KLiNb2O6 (C2) and biaxial strain in the (001) plane: a step-by-step search for a wanted minimum direct gap

Suppose we want the minimum direct gap of KLiNb2O6 (C2) to be 5.47 eV, within 0.02 eV. At which biaxial strain in the (001) plane does this happen? We find out through calculations with HSE06@PBE, run in GPAW. For these calculations we started from crystal structures that had been relaxed with r2SCAN. Only 0, +0.8, +1.6 and +2.4 % are available as settings for the runs, and any answer must be chosen from among them.

We begin with a first run at 0 %, which gives 5.69 eV. Since the first run sat at the edge of the available settings and its value was too high, all remaining candidates lie on one side. Of these, +0.8 % comes next, and it gives 5.63 eV. From a linear estimate based on the latest two runs, the target should be reached at about +2.93 %. We choose +2.4 % as the nearest setting and obtain 5.42 eV. The target is bracketed by the runs at +0.8 % and +2.4 %. A run at +1.6 %, between them, gives 5.54 eV. Here the search ends without a match. The settings +1.6 % and +2.4 % sit next to each other, and the target 5.47 eV falls between their results, but both miss it by more than the tolerance allows. The nearest is +2.4 %, which gives 5.42 eV, and drawing a straight line between the two results suggests the target would be met at about +2.07 %.